### Adjusting strain along [001] under uniaxial stress to reach a specified volume per atom in Mn6Ga2CN (P4/mmm)

At which strain along [001] under uniaxial stress does the volume per atom of Mn6Ga2CN (P4/mmm) reach 10.765 Å³, within 0.005 Å³? Calculations with PET-OMat-S in UPET 0.3.1 are used to find it. Only the settings -2.25, -1.5, -0.75 and 0 % are available for runs.

Starting at 0 % gives 10.869 Å³.

The result so far is too high, and stretching a crystal usually gives it more volume. This points to -1.5 %. Result: 10.793 Å³.

The last two results, joined by a straight line, reach the target at about -2.05 %. At -2.25 %, the nearest available setting, the result is 10.763 Å³.

This matches the target within tolerance. Three runs in total.

All runs from the text above, in order of execution, are collected in the table below.

| strain (%) | volume per atom (Å³) |
|---|---|
| 0 | 10.869 |
| -1.5 | 10.793 |
| -2.25 | 10.763 |